Calculations with PET-OMat-S in UPET were used to find the share of N replaced by P at which AlN (zinc blende) has a Debye temperature of 872 K, within 40 K. No runs can be made at settings other than 0, 25, 50, 75 and 100 %.

The search was started at 25 %, where 753 K was obtained. Too low a value was obtained, and one run does not show which way to go. A second run at 75 % gave 591 K. This moved away from the target, and the next run was made on the other side, at 0 %. It gave 939 K. The target of 872 K could not be met within the tolerance. It falls between the results for 0 % and 25 %, two neighbouring settings, and of these 0 % is closer, with 939 K. Interpolating linearly between the two results places the target at about 9 %.